Searching among crystals that contain indium for a given shear modulus

Among 13 crystals that contain indium, the search is for a crystal with a shear modulus of 50 GPa, within 4 GPa, and the candidates are taken one by one and calculated with PET-OMat-S using UPET 0.3.1.

The formation energy of each candidate, known from earlier calculations, is listed in the following table.

\begin{tabular}{lr}
\hline
candidate & formation energy (eV/atom) \\
\hline
AlGaIn2Sb3As (Cm) & -0.162 \\
Al2GaIn (Pm) & 0.116 \\
GaIn2SbP2 (P3m1) & -0.142 \\
AlIn2PN2 (Pm) & -0.191 \\
Sc2AlInN4 (C2/m) & -1.134 \\
Ga2InAs3 (P6\_3mc) & -0.270 \\
In2Te5 (I4/m) & -0.242 \\
Al3In4As4P3 (R3m) & -0.340 \\
Al2GaIn3Sb6 (P3m1) & -0.110 \\
ScIn3C3 (P-6m2) & 0.933 \\
GaIn2As2P5 (R3m) & -0.008 \\
Y2Sc2InN5 (R3m) & -1.411 \\
ScAl3In2N6 (P31m) & -0.889 \\
\hline
\end{tabular}

The choice of candidates is guided by earlier results for crystals that contain indium, in which the shear modulus is mostly lower where the formation energy is higher. Starting with Ga2InAs3, the calculation gives a shear modulus of 32 GPa. The result is too low, so a candidate with a lower formation energy is needed, and Al3In4As4P3, at -0.340 eV/atom, gives 33 GPa. This falls short of the target, and the search therefore turns to a crystal with a lower formation energy, namely ScAl3In2N6 (-0.889 eV/atom). Its result is 74 GPa. Across the three runs carried out, no crystal met the requirement. The guiding rule and the values already obtained indicate that the desired formation energy should lie between -0.889 eV/atom and -0.340 eV/atom, and because none of the untried candidates falls inside these bounds, the search was brought to an end. The nearest value was found for Al3In4As4P3, namely 33 GPa.